To identify a crystal with an estimated Vickers hardness of 4.3 GPa (tolerance 0.1 GPa) among 15 crystals that contain arsenic, candidates were calculated sequentially with PBE+D3(BJ) in CP2K. Values of volume per atom for each candidate, from earlier calculations, are listed below.

| candidate | volume per atom (Å³) |
|---|---|
| Al4As3P (P-4m2) | 22.161 |
| AlGaSbAs (Pm) | 25.985 |
| Al3As2P (I-4m2) | 21.989 |
| AlInAsP (Pmm2) | 24.178 |
| In3AsP2 (P3m1) | 26.739 |
| Al3Ga3Sb3AsP2 (P31m) | 24.878 |
| AlInSbAs (Pmm2) | 28.777 |
| Ga3AsP2 (Imm2) | 21.199 |
| Al2GaSb2As (P3m1) | 27.236 |
| Al4Sb3As (P-43m) | 27.537 |
| Al4AsP3 (R3m) | 20.899 |
| Ga4As3P (P-43m) | 22.402 |
| Al2AsP (R3m) | 21.517 |
| InBAs2 (P-4m2) | 20.394 |
| BAs (zinc blende) | 13.628 |

In earlier results for crystals that contain arsenic, volume per atom and estimated Vickers hardness mostly change in opposite directions. Candidates are chosen accordingly. Al4As3P is calculated first and gives 6.5 GPa. The result exceeds the target. The next candidate has a larger volume per atom: AlInAsP (24.178 Å³), which gives 5.3 GPa. A straight line through the last two results puts the target at a volume per atom of about 25.859 Å³. Of the remaining candidates, AlGaSbAs comes nearest (25.985 Å³), and it gives 5.3 GPa. Too high. Moving to a larger volume per atom, the next run is Al2GaSb2As (volume per atom 27.236 Å³), with a result of 4.5 GPa. From a straight line through the two most recent results, the target lies at a volume per atom of about 27.549 Å³. The next run is therefore Al4Sb3As (volume per atom 27.537 Å³), giving 4.9 GPa. The result for Al4Sb3As does not follow the trend in volume per atom. The search is continued with this in mind. Since the value is above the target, AlInSbAs is chosen next for its larger volume per atom of 28.777 Å³. It yields 4.2 GPa. This meets the target of 4.3 GPa, so the search ends with this crystal after six runs.